Sought: the biaxial strain in the (11-20) plane that brings the mean nearest-neighbour distance of SiGe (R3m) to 2.367 Å, within 0.002 Å. Each run uses PBEsol in VASP. Runs are restricted to -3, -2, -1 and 0 %, and the search is confined to these settings.

First, -3 %: the run gives 2.336 Å. It is known that stretching a crystal usually moves its atoms apart. Because the current value is too low, the next run used -2 % and obtained 2.350 Å. By a straight line through the last two runs, the target lies at about -0.8 %. Taking the nearest setting, -1 %, the result is 2.367 Å. Since the result is within the tolerance, the search ends.

The table below lists every run described above, in the order in which they were made.

```
strain (%),mean nearest-neighbour distance (Å)
-3,2.336
-2,2.350
-1,2.367
```